Which of 11 crystals of space group R-3 that contain oxygen has a transverse speed of sound of 4.10 km/s within 0.09 km/s? To answer this, candidates were calculated one after another using PBEsol as implemented in VASP. The table below gives the mean nearest-neighbour distance of each candidate, taken from earlier calculations.

```
candidate,mean nearest-neighbour distance (Å)
La2TiPbO6,2.0994
AlInB2O6,1.5157
Hf3GeO8,1.9661
La2HfPbO6,2.1751
CaMgGe2O6,1.9413
La2ZrPbO6,2.1913
TlSbO3,2.1155
Al6MoO12,1.8659
MgGeO3,1.9022
MgHfB2O6,1.5269
ScAlGa2O6,1.9233
```

The choice of the next candidate draws on earlier results for crystals of space group R-3 that contain oxygen, in which a larger mean nearest-neighbour distance was mostly accompanied by a lower transverse speed of sound.

The first calculation, for MgGeO3, yields a transverse speed of sound of 4.50 km/s. As the result exceeds the target, we turned to Hf3GeO8, whose mean nearest-neighbour distance is larger (1.9661 Å). The calculated value is 3.26 km/s. From the last two results, a linear estimate gives a mean nearest-neighbour distance of approximately 1.9228 Å. Among the candidates not yet calculated, ScAlGa2O6 (1.9233 Å) is nearest, and its value is 4.49 km/s. A linear estimate from the two most recent results places the target near a mean nearest-neighbour distance of 1.9369 Å. The nearest remaining candidate is CaMgGe2O6, with 1.9413 Å, which yields 3.91 km/s. The search ended without success. Judging from the values already computed and from the rule by which candidates were chosen, a suitable crystal would have its mean nearest-neighbour distance in the range 1.9233 Å to 1.9413 Å. No remaining candidate meets this condition. Of those calculated, CaMgGe2O6 came closest, at 3.91 km/s.